Here I determine, with PBEsol calculations in the unnamed code, the strain along [001] under uniaxial stress at which YC2 (I4/mmm) has a c-axis Drude plasma energy of 8.29 eV within 0.02 eV. My calculations cover -3, -2, -1 and 0 % and nothing else.

My first run is at 0 % and yields 7.90 eV. The first run uses the setting at one end of the range and gives a value that is too low. Only settings on one side remain, so -2 % comes next. It gives 8.12 eV. The last two runs, joined by a straight line, point to about -3.5 %. I take -3 % as the nearest setting and obtain 8.30 eV. This result is within the tolerance, which ends the search after three runs.

The table below lists all runs described above, in the order I made them.

| strain (%) | c-axis Drude plasma energy (eV) |
|---|---|
| 0 | 7.90 |
| -2 | 8.12 |
| -3 | 8.30 |